Calculations with PBE+D3 in CP2K are made one candidate at a time to find which of 16 crystals that contain arsenic has a minimum direct gap of 1.269 eV, within 0.070 eV. Values of formation energy for all candidates are available from previous calculations:

| candidate | structure | formation energy (eV/atom) |
|---|---|---|
| AlGaInAs3 | Cm | -0.36 |
| Al3AsP2 | P3m1 | -0.62 |
| GaAlAs2 | R3m | -0.43 |
| Mg3As2 | Pn-3m | -0.37 |
| Al4SbAs3 | P-43m | -0.39 |
| Ga3As2P | P3m1 | -0.39 |
| AlGa2As2P | I-4m2 | -0.44 |
| Ag2PbAsI | P3m1 | -0.16 |
| Al2InAs2P | Cm | -0.45 |
| Al3Ga2Sb4As | Imm2 | -0.21 |
| AsHO3 | R-3 | -0.69 |
| Ga2AsP | R3m | -0.41 |
| Al3GaAs2P2 | R3m | -0.53 |
| GaAlAs2 | P3m1 | -0.41 |
| Ga3AsP2 | P3m1 | -0.44 |
| Al4SbAs2P | P-42m | -0.42 |

Earlier results for crystals that contain arsenic show that a higher formation energy mostly comes with a smaller minimum direct gap. This trend guides the choice of candidates.

1. For Ga3AsP2, the first candidate, the minimum direct gap comes out as 0.962 eV.
2. Too low. Moving to a lower formation energy, the next candidate is Al3GaAs2P2 (-0.53 eV/atom), with a result of 1.578 eV.
3. The linear estimate from the last two results is a formation energy of about -0.48 eV/atom. Al2InAs2P, with -0.45 eV/atom, is the nearest remaining candidate. Its result is 1.269 eV.

This lies inside the tolerance, which identifies this crystal as the one sought.